There are 12 crystals that contain nitrogen to choose from. The target is a band gap of 1.888 eV, with a tolerance of 0.100 eV. The candidates are calculated one after another with PBE+D3(BJ) in CP2K. The atomic positions and cells were relaxed with PBE beforehand. The mean atomic mass does not need to be calculated. The table lists it for every candidate.

| candidate | mean atomic mass (u) |
|---|---|
| Ga5AsPN3 (Cm) | 49.7 |
| Ge3N4 (Fd-3m) | 39.1 |
| AlGaSbN (Pmm2) | 58.1 |
| Al3PN2 (Cmc2_1) | 23.3 |
| Si5PbN8 (I-4) | 32.8 |
| Al2GaInN4 (Cm) | 36.8 |
| SiGeN2O (P2_1) | 28.9 |
| Cs2Zn3TeN2 (P6/mmm) | 77.2 |
| Sr2NF (R-3m) | 52.1 |
| Al2Ga3BiN6 (P3m1) | 46.3 |
| AlGaAsN (Pmm2) | 46.4 |
| Al5P3N2 (R3m) | 25.6 |

The choice of candidate follows earlier results. For crystals that contain nitrogen, the band gap mostly falls as the mean atomic mass rises. For the first run, I chose Si5PbN8. Its calculated band gap is 2.131 eV. The value lies above the target. A crystal with a higher mean atomic mass is therefore next. This is Ge3N4, at 39.1 u. The result is 1.883 eV. The result lies within the tolerance. This crystal is the answer, found after two runs.